We calculate the band gap of Zn2SeS (P-4m2) with LAK in VASP at several values of the biaxial strain in the (001) plane, and stop when it reaches 2.426 eV within 0.009 eV. We restrict the search to 0, +1, +2 and +3 %, since the setup allows runs at these settings only.

The first run, at 0 %, gives 2.443 eV. At the outermost setting the first run gives a value that is too high. The remaining candidates all lie on one side, and the next run, with +1 %, gives 2.421 eV. This falls within the tolerance, which completes the search in two runs.